This memo sets out a search for the biaxial strain in the (001) plane giving ZrO2 (Pca2_1) a density of 6.16 g/cm³ within 0.01 g/cm³, using PBEsol calculations in the unnamed plane-wave code. The settings that can be calculated are -1, -0.5, 0, +0.5 and +1 %. Values in between cannot be run.

The initial run was made at 0 % and gave 6.08 g/cm³. Because stretching a crystal usually lowers its density, a value that is too low points towards -1 %. That setting is run next and yields 6.16 g/cm³. That is close enough to the target, and the search stops at this point.